Finding the biaxial strain in the (001) plane that gives GaP (zinc blende) the wanted density

Problem: at which biaxial strain in the (001) plane does the density of GaP (zinc blende) reach 4.064 g/cm³, to within 0.007 g/cm³? We answer this with revTPSS calculations in VASP. Keep in mind that calculations are available only at -0.8, 0, +0.8 and +1.6 %, so the answer has to be one of these settings.

We start at +1.6 % and obtain 4.043 g/cm³.
So far the result is too low. Recall that stretching a crystal usually lowers its density. Following that, we try +0.8 % next and obtain 4.077 g/cm³.
Between +0.8 % and +1.6 % there is no further setting to try, and neither of them is within the tolerance of the target, which lies between their results. The best we can report is +0.8 %, giving 4.077 g/cm³. If we draw a straight line between the two results, it crosses 4.064 g/cm³ near +1.11 %.